For HfVSe4 (single layer), the question is what biaxial strain in its plane gives a film height of 3.19 Å, within 0.01 Å. Runs at different settings were calculated in VASP with PBEsol. Calculations can only be carried out at the following settings: 0, +1, +2 and +4 %.

Starting at +2 %, the calculated value is 3.15 Å. This is lower than the target. To see which direction helps, a second run is made at +1 %, with a result of 3.19 Å. With this value inside the tolerance, the search is finished.